At which shear strain between [0001] and [11-20] does the Fermi velocity of Hf (hcp) come to 3.80 ×10⁵ m/s, within 0.01 ×10⁵ m/s? This question is answered here with PBEsol calculations in VASP 6.6.1. Only the settings 0, +1.5, +3 and +4.5 % were available for the runs.

At +4.5 %, the first calculation gives 3.75 ×10⁵ m/s. A value below the target was obtained in the first run, which used a setting at one end of the range. The search is therefore continued on the one remaining side, with +1.5 %. The result is 3.87 ×10⁵ m/s. Drawing a straight line through the last two results, the target would be reached at about +3.3 %. The closest setting available is +3 %, and it gives 3.80 ×10⁵ m/s. As this falls within the allowed deviation from 3.80 ×10⁵ m/s, the search stopped here, having taken three runs in total.